LaNbAlPbO6 (F-43m): the biaxial strain in the (001) plane at which a target density is reached

The density of LaNbAlPbO6 (F-43m) is to be brought to 7.965 g/cm³, within 0.020 g/cm³, by choice of the biaxial strain in the (001) plane. Runs at several settings are calculated with r2SCAN in VASP 6.6.1. Only the settings -4.5, -3, -1.5 and 0 % can be used for the runs.

A first run at 0 % gives 7.729 g/cm³.
Because stretching a crystal usually lowers its density, a value that is too low indicates on which side the next setting should lie. The setting −1.5 % was taken and yielded 7.842 g/cm³.
From a straight line through the last two results, the target is expected near −3.1 %. The run is made at −3 % and gives 7.960 g/cm³.
The result lies close enough to the target, and no further runs are needed. In total, three runs were made.